Among 11 crystals of space group Cmmm, we look for one with a mean nearest-neighbour distance of 2.72 Å within 0.03 Å. The mean nearest-neighbour distance is calculated for one candidate at a time with AM05 in VASP 6.6.1. The mean atomic mass is available for all candidates and appears in the following table.

```
candidate  mean atomic mass (u)
Li7Pb2                     51.4
Hf4CN3                     96.0
Zr4CN3                     52.4
Sc2GaInN4                  41.3
TiSiGe2O8                  29.1
NbAsSe4                    80.6
Ag3Au                     130.1
Hf3TiB4                    78.3
YSc2InN4                   43.7
Ti4CN3                     30.7
FeCo2Sn3                   88.3
```

We rely on a trend found in earlier results for crystals of space group Cmmm. A higher mean atomic mass there mostly comes with a larger mean nearest-neighbour distance. This trend informs which candidate to try. Candidate 1 is Sc2GaInN4. Its mean nearest-neighbour distance is 2.19 Å. The value lies below the target. The next choice is Hf4CN3, with a higher mean atomic mass of 96.0 u. It gives 2.25 Å. Since the value is too low, Ag3Au is taken next for its higher mean atomic mass of 130.1 u. The result is 2.86 Å. By the search rule and the results so far, the wanted crystal should have a mean atomic mass from 96.0 u to 130.1 u. Among the untried candidates, none has a mean atomic mass in this range. The search therefore ends here. The closest result is 2.86 Å, obtained for Ag3Au.